Using the unnamed code with r2SCAN, a series of runs for YSc2N3 (P-3m1) was made to locate the strain along [0001] under uniaxial stress that gives a maximum zone-centre phonon frequency without LO shift of 641 cm⁻¹ to within 1 cm⁻¹. Only the settings -2, -1, 0, +1 and +2 % were accessible in the calculations.

Starting at 0 %, the calculation yields 635 cm⁻¹. A second run at -2 % is needed, since the first value lies below the target and says nothing about the direction. It returns 641 cm⁻¹. This lies within the tolerance, so the search ends here.